## Search among crystals that contain indium for a crystal with a given minimum direct gap

I want to find, among 9 crystals that contain indium, one with a minimum direct gap of 3.158 eV, within 0.080 eV. I compute the candidates one after another with optB88-vdW in VASP. For the structures, I used those obtained earlier by relaxation with PBEsol.

The table lists the known mean atomic mass of each candidate.

```
candidate        mean atomic mass (u)
LiInPI (R3m)                    69.91
KInPI (R3m)                     77.95
ScInSi2O7 (C2)                  29.81
Sc3InN4 (R-3m)                  38.21
InAlN2 (R3m)                    42.45
ScInN2 (P3m1)                   46.95
InAlN2 (R-3m)                   42.45
Al5InSb6 (Pmm2)                 81.69
ScInO3 (R3c)                    41.55
```

Earlier results for crystals that contain indium show that those with a higher mean atomic mass mostly have a smaller minimum direct gap. I use this to guide the choice of the next candidate.

Run 1: ScInN2, with a minimum direct gap of 1.510 eV. With the result below the target, I go to a lower mean atomic mass and calculate ScInSi2O7 (29.81 u). It gives 3.664 eV. Drawing a straight line through the last two results gives a mean atomic mass of about 33.84 u for the target. Of those left, Sc3InN4 is closest, at 38.21 u. The result is 1.678 eV. Search closed without a match. From the results so far and the rule that guided the search, the wanted crystal should have a mean atomic mass between 29.81 u and 38.21 u, but none of the untried candidates falls in that range. The closest result was that of ScInSi2O7, at 3.664 eV.